Among 11 crystals of space group R-3m that contain chlorine, we look for a density of 4.36 g/cm³, with a tolerance of 0.10 g/cm³. The density is calculated with LDA in VASP 6.6.1, one crystal after another. We already know the mean atomic mass of all candidates. It is listed here.

```
candidate  mean atomic mass (u)
Ba2NCl                     81.0
Na2ICl                     52.1
Au2ICl                    139.1
Cu2ICl                     72.4
Ag2ICl                     94.5
Rb2ICl                     83.3
CsICl2                     82.7
KTlTeCl6                   64.9
K2BrCl                     48.4
Ba2PCl                     85.3
Cs2ICl                    107.0
```

The choice is guided by a trend seen in earlier results for crystals of space group R-3m that contain chlorine: a higher mean atomic mass mostly means a higher density.

Our first choice is Rb2ICl, with a result of 3.62 g/cm³. Since the value is too low, we move to Ag2ICl, which has a higher mean atomic mass (94.5 u). The result is 7.00 g/cm³. A linear estimate from the last two results places the target near a mean atomic mass of 85.8 u. The closest remaining candidate is Ba2PCl, with 85.3 u. It gives 4.34 g/cm³. So this is the crystal that matches the target of 4.36 g/cm³, and the search ends.